The thickness of a film with (110) faces at which the electron affinity of NaF (rock salt) reaches 1.23 eV, within 0.01 eV, was determined from PBEsol calculations performed with VASP. The available settings are restricted to 6.6, 9.8, 13.1 and 16.4 Å.

A value of 1.25 eV resulted from the initial run at 13.1 Å.

As the result exceeded the target and one run does not indicate the direction, a second calculation was performed at 6.6 Å, yielding 1.34 eV.

As the last step had been taken in the wrong direction, the setting was changed to 16.4 Å on the opposite side, where 1.23 eV was obtained.

The target of 1.23 eV is thus met within the tolerance, and the search was concluded after three runs.